At what biaxial strain in the (0001) plane does the strain normal to the plane of CoTe (NiAs type) come to 0.39 %, give or take 0.08 %? This search answers the question with MACE-MPA-0 calculations run in MACE. Runs are available at -1.5, -0.75, +0.75 and +1.5 % and at no other settings.

The search opens with a run at +1.5 %, which gives -0.76 %. The value obtained so far is too low. Since a crystal that is stretched in a plane usually gets thinner across it, the next run uses -0.75 %, which gives 0.41 %. That is within the tolerance, and the search stops here, after two runs in total.